Objective: an effective electron mass of 0.113 mₑ ± 0.020 mₑ among 16 crystals that contain indium. Method: r2SCAN in the unnamed code, one candidate per run.

The candidates and their band gaps, as obtained in earlier calculations, are listed here.

| candidate | structure | band gap (eV) |
|---|---|---|
| AlGaInSb3 | Cm | 0.684 |
| ScIn2Cu3O6 | C2/m | 1.390 |
| Al2GaInSb4 | P-4m2 | 0.793 |
| AlIn4N5 | R3m | 0.298 |
| MgGaInS4 | R3m | 1.221 |
| GaInP2 | Amm2 | 1.453 |
| AlInBN3 | P3m1 | 1.430 |
| Al2GaIn2Sb4As | C2 | 0.641 |
| Al5InAs6 | P31m | 1.917 |
| In2MoO6 | P4_2/mnm | 1.339 |
| AlIn4As5 | R3m | 0.417 |
| GaIn2BN4 | Pm | 0.870 |
| ScInO3 | Pmn2_1 | 2.951 |
| Sc3InO6 | R3 | 4.643 |
| MgAlInO4 | R3m | 3.312 |
| InBiF4 | Cmmm | 1.548 |

Guiding rule, from earlier results for crystals that contain indium: the band gap and the effective electron mass mostly rise together, so a larger band gap points to a larger effective electron mass.

AlGaInSb3 is calculated first and gives 0.046 mₑ. The result is too low. GaIn2BN4, with a larger band gap (0.870 eV), follows and gives 0.136 mₑ. Above target. The next candidate, Al2GaInSb4, has a smaller band gap of 0.793 eV and returns 0.131 mₑ. This crystal meets the target, and no further candidates need to be checked.